Using MEAM in LAMMPS 22 Jul 2025, we searched for the strain along [1-100] under uniaxial stress giving a uniaxial stress of 2.45 GPa for AlN (wurtzite), to within 0.40 GPa. The search was limited to the settings for which runs were possible, namely -3, -1.5, +1.5 and +3 %.

Starting at -1.5 %, we obtained -2.56 GPa. The value was too low. Since more stretching needs more tensile stress, the next run used +1.5 %, which gave 2.69 GPa. It was within the tolerance, so the search stopped there.